**Finding the biaxial strain in the (001) plane that gives Zr3HfO8 (P-4m2) a target band gap**

The target is a band gap of 5.7 eV for Zr3HfO8 (P-4m2), within 0.1 eV. We calculate with HSE06@PBE in GPAW 26.7.0 to locate the biaxial strain in the (001) plane that gives it. We take the crystal structures as relaxed with PBEsol and do not relax them again. Runs are available at 0, +0.75, +1.5 and +2.25 % and at no other setting.

At 0 %, the first calculation yields 6.2 eV. With the first run at an end setting already too high, the search continues in the one direction left open. It tries +0.75 % and obtains 6.0 eV. The value moves toward the target without reaching it, so the next run goes further, to +1.5 %, and yields 5.9 eV. Since the last step goes the right way but stops short, we move on to +2.25 % and get 5.7 eV. The value is close enough to the target, so the search concludes after four runs.